The aim is a mean nearest-neighbour distance of 2.518 Å for ZrRuSi (P-62m), within 0.002 Å. The pressure required is searched for with PBEsol in Quantum ESPRESSO 7.5. No settings other than 0, 3, 6 and 12 GPa were considered in the runs.

The first calculation, at 3 GPa, results in 2.549 Å. It is known that pressure usually brings the atoms closer together. As the current value is too high, 12 GPa is run next and gives 2.518 Å. This is within the tolerance, and the search is ended.